### Biaxial strain in the (001) plane required for a given density of LaGdCuO4 (I4mm)

For LaGdCuO4 (I4mm), the biaxial strain in the (001) plane is varied until the density equals 7.20 g/cm³ within 0.02 g/cm³. Each run uses PBE in VASP 6.6.1. For this search, runs are limited to -1.5, -0.75, 0, +0.75 and +1.5 %.

Run 1 is made at 0 %. Result: 7.27 g/cm³. So far the result is too high. It is known that stretching a crystal usually lowers its density. The next setting is therefore +0.75 %, and it yields 7.19 g/cm³. This is within the tolerance of the target, and the search stops after two runs.